We run UPET 0.3.1 with PET-OMAD-S at several values of the biaxial strain in the (001) plane until the mean nearest-neighbour distance of PtRu3 (Imm2) lies within 0.002 Å of 2.677 Å. We restrict the calculations to the settings 0, +0.75, +1.5 and +2.25 %, since the setup admits no others.

The first run, at 0 %, gives 2.643 Å. So far the value is too low. We know that stretching a crystal usually moves its atoms apart. The next run therefore uses +0.75 % and returns 2.657 Å. The last two runs define a line that meets the target at roughly +1.82 %. We take the nearest setting, +1.5 %, and get 2.667 Å. From a linear estimate through the last two points, the target lies at about +2.25 %. At the nearest setting, +2.25 %, we find 2.678 Å. That meets the tolerance, so no further run is needed.